Using the unnamed code with PBEsol, we search for the biaxial strain in the (001) plane at which HfTiV2Si8 (Cm) reaches a mean nearest-neighbour distance of 2.474 Å, within 0.001 Å. Calculations are available only at the following settings: -0.5, 0, +0.5 and +1 %.

A first run at 0 % yields 2.468 Å.

The value so far is too low. Since stretching a crystal usually moves its atoms apart, the next setting should lie on the side this indicates, so we try +0.5 %. It gives 2.471 Å.

From a straight line through the two most recent results, the target lies at about +1.00 %. So the next run is at +1 %, the nearest available setting. It gives 2.475 Å.

The result lies within the tolerance, so no further runs are needed.